The uniaxial stress of K2TiCl6 (Fm-3m) was to be brought to 0.18 GPa, within 0.03 GPa, by choosing the strain along [110] under uniaxial stress. Each run used PET-OMAD-S in UPET 0.3.1. Runs were possible only at -1.6, -0.8, +0.8 and +1.6 %.

At −0.8 %, the first run gave −0.18 GPa. The value so far was too low. Since more stretching needs more tensile stress, the next run used +1.6 %, which gave 0.29 GPa. The last two results, joined by a straight line, pointed to about +1.04 %. The nearest setting was +0.8 %, which gave 0.16 GPa. The tolerance was met at this point, and the search for 0.18 GPa was complete.